Picking one of the crystals with the Heusler structure by its minimum optical phonon frequency

We want to find, among 10 crystals with the Heusler structure, one with a minimum optical phonon frequency of 191 cm⁻¹, give or take 4 cm⁻¹. I calculate the minimum optical phonon frequency with PET-OMat-S in UPET 0.3.1 for one candidate after the other.

From earlier calculations, the mean nearest-neighbour distance of each candidate is already known. Here they are:

```
candidate  mean nearest-neighbour distance (Å)
TiMnRh2                                  2.660
MnNi2Hg                                  2.628
Li2MgTl                                  2.921
Sr2LaIn                                  3.677
Li2GdIn                                  2.996
TiCr2Mo                                  2.609
MnRu2Ge                                  2.599
CuAg2Sn                                  2.863
AlCo2Ru                                  2.529
ZnNi2Pb                                  2.682
```

What helps here is that, for crystals with the Heusler structure, earlier results show a larger mean nearest-neighbour distance mostly going with a lower minimum optical phonon frequency. I picked candidates on that basis.

Starting with MnNi2Hg, the result was 149 cm⁻¹. Too low, so the search moved to a smaller mean nearest-neighbour distance. The next candidate, AlCo2Ru with 2.529 Å, gave 194 cm⁻¹. That matches the target of 191 cm⁻¹ within the tolerance, so this is the crystal I was looking for. It took two runs to find it.